The biaxial strain in its plane at which In4Se3S (single layer) reaches the target minimum direct gap

The aim is to find the biaxial strain in its plane at which In4Se3S (single layer) has a minimum direct gap of 2.02 eV, to within 0.03 eV. Each run uses HSE06@PBE in GPAW 26.7.0. Relaxation of the structures was done separately, with PBE, before the present calculations. Calculations are available only at 0, +1, +2 and +4 %.

The first run, at +4 %, gives 1.50 eV. A value too low at the extreme setting leaves settings on one side only. Of these, +1 % comes next. Its result is 2.01 eV. This is within the tolerance, and the search ends.